Candidate search by bulk modulus across crystals of space group Pm

Target: a bulk modulus of 83.09 GPa, within 5.00 GPa, among 9 crystals of space group Pm. Each candidate is calculated in turn with PET-MAD-S 1.6 in UPET. For each candidate, the volume per atom is already known from earlier calculations:

```
candidate   volume per atom (Å³)
Ga2Au2SeS3                19.193
Sc2Br3Cl3                 30.752
Si5PbN8                   11.412
La4HN3F2                  17.349
In2CuAg5                  17.566
Pd3PtSi3Ge                15.195
Pt2Te2SeS                 23.469
Al2InSbAs4                26.516
TaNbC2                    11.219
```

As earlier results for crystals of space group Pm show, a larger volume per atom usually means a lower bulk modulus. Candidates are chosen with this in mind. Starting with Al2InSbAs4 gives a bulk modulus of 49.58 GPa. Since the result falls short, Pt2Te2SeS is chosen for its smaller volume per atom of 23.469 Å³. Result: 39.31 GPa. The result for Pt2Te2SeS moved away from the target, against the rule of thumb, so volume per atom is not all that counts. The search continues. Next, Ga2Au2SeS3, picked for its smaller volume per atom of 19.193 Å³ because the last value was too low. It returns 73.81 GPa. Drawing a straight line through the last two points places the target near a volume per atom of 18.043 Å³. In2CuAg5 (17.566 Å³) is nearest among those left and gives 83.22 GPa. Since this crystal fits, the search stops after four runs.